Which of the 10 films that contain carbon has an ionisation energy of 9.5 eV, give or take 0.2 eV? I checked one candidate at a time with PBE calculations in VASP. I have listed the band gap for every candidate below, as known from earlier calculations.

| candidate | crystal structure | film | band gap (eV) |
|---|---|---|---|
| SnCO4(100) | I-4 | 9.7 Å | 2.0 |
| GePb4C3(11-20) | P3m1 | 7.9 Å | 0.2 |
| CO2(101) | P4_12_12 | 9.9 Å | 4.7 |
| VTlC2(11-20) | R3m | 7.0 Å | 0.2 |
| HfSiC2(11-20) | R3m | 9.9 Å | 0.8 |
| VAlC2(11-20) | P3m1 | 6.8 Å | 0.4 |
| NaLiC2(100) | Imm2 | 8.1 Å | 3.6 |
| Cs2PtC2(11-20) | P-3m1 | 11.5 Å | 0.7 |
| SiGe2C3(010) | Cm | 9.6 Å | 0.2 |
| Cs2SeC2SN2(100) | – | 8 Å, Se at the surface | 3.8 |

Earlier results for films that contain carbon show that those with a larger band gap mostly have a higher ionisation energy as well, so I used that to guide the choice.

1. The first candidate was GePb4C3(11-20), and its ionisation energy came out as 4.4 eV.
2. Too low, so I picked CO2(101), whose band gap of 4.7 eV is larger. Its result was 9.4 eV.

That puts it within the tolerance, so I stopped the search with this crystal.